Among 13 crystals of space group C2/m, one with a Debye temperature of 623.9 K, within 20.0 K, was sought. Each candidate was calculated in turn with SevenNet-l3i5 in SevenNet 0.13.0.

The candidates, with their volume per atom from earlier calculations, were as follows.

| candidate | volume per atom (Å³) |
|---|---|
| Co2NiSn2S2 | 16.045 |
| Sc2CoMoO6 | 12.363 |
| Y2Si2S7 | 24.951 |
| AlGa3Cu4O8 | 11.062 |
| Co2NiCuSn4 | 17.735 |
| Ti2Cr2C3 | 10.480 |
| Ni4Pd | 11.885 |
| Sc4In3N7 | 12.218 |
| Ge3Bi2Te3Se3 | 29.038 |
| La2ScInO6 | 14.077 |
| Y6ScAlN8 | 13.688 |
| HfTa3O8 | 12.225 |
| Na6ZnAl2 | 27.706 |

The choice was guided by earlier results for crystals of space group C2/m, in which a larger volume per atom mostly went with a lower Debye temperature. The search began with Y2Si2S7, which gave 322.8 K. Since the value fell short of the target, Ni4Pd, with its smaller volume per atom of 11.885 Å³, was taken next, giving 367.6 K. The value was below the target. A smaller volume per atom was needed, and Ti2Cr2C3, at 10.480 Å³, gave 613.5 K. This was the crystal that was sought, and the search stopped after three runs.